The aim here is a maximum zone-centre vibration frequency of 318.32 cm⁻¹ for AlRu (CsCl type), accurate to 2.00 cm⁻¹, and the setting to vary is the share of Ru replaced by Rh. All runs use PET-OMAD-S in UPET 0.3.1. We should keep in mind that runs can only be made at the following settings: 0, 33.3, 66.7 and 100 %.

Starting at 33.3 %, we find 334.02 cm⁻¹. The result lies above the target, and one run alone does not tell us the direction. At 0 % we get 335.23 cm⁻¹. The step led away from the target, so we switch to 66.7 % on the other side, which gives 325.26 cm⁻¹. The step helped but fell short, so we push on to 100 %, which yields 313.72 cm⁻¹. No available setting meets the tolerance. The target of 318.32 cm⁻¹ lies between the results for the neighbouring settings 66.7 % and 100 %, yet both miss it by too much. The nearest is 100 %, with 313.72 cm⁻¹, and linear interpolation places the target at roughly 87 %.